Looking for the biaxial strain in the (001) plane that puts the in-plane stress of Sr2NbAlO6 (P4/mmm) at -2.88 GPa to within 0.60 GPa, using optB88-vdW calculations in SIESTA. The available settings are limited to -1.6, -0.8, +0.8 and +1.6 %, and the answer must be sought among these.

The first run, at +1.6 %, gives 5.60 GPa. With the value too high and knowing that more stretching needs more tensile stress, we step over to -0.8 %. That run gives -3.10 GPa. That meets the target: -0.8 % gives -3.10 GPa, after two runs. For the record, interpolation between runs puts exactly -2.88 GPa at about -0.739 %.